Which of these 11 crystals of space group C2/m reaches a density of 7.36 g/cm³ (within 0.30 g/cm³)? We check one candidate after another with PBE calculations in CP2K.

We already have the mean atomic mass for each candidate, so we list it here:

<table>
<tr><th>candidate</th><th>mean atomic mass (u)</th></tr>
<tr><td>Nb3Mo4</td><td>94.65</td></tr>
<tr><td>Hf4ZnPt</td><td>162.40</td></tr>
<tr><td>HfSi3O8</td><td>32.56</td></tr>
<tr><td>Na2CO3</td><td>17.66</td></tr>
<tr><td>CoNiRu2Si8</td><td>45.37</td></tr>
<tr><td>MgAl10In</td><td>34.08</td></tr>
<tr><td>TiSi3O8</td><td>21.68</td></tr>
<tr><td>ZrSi3O8</td><td>25.29</td></tr>
<tr><td>TaNb4P5</td><td>70.74</td></tr>
<tr><td>Li2P3</td><td>21.36</td></tr>
<tr><td>HfTi3O8</td><td>37.51</td></tr>
</table>

The choice is guided by a trend seen in earlier results for crystals of space group C2/m: the ones with a higher mean atomic mass mostly have a higher density.

The first candidate, ZrSi3O8, gives 4.57 g/cm³. That is too low, so we pick a crystal with a higher mean atomic mass next: TaNb4P5, whose mean atomic mass is 70.74 u. It gives 7.16 g/cm³. This is close enough to the target of 7.36 g/cm³, so the search ends with this crystal after two runs.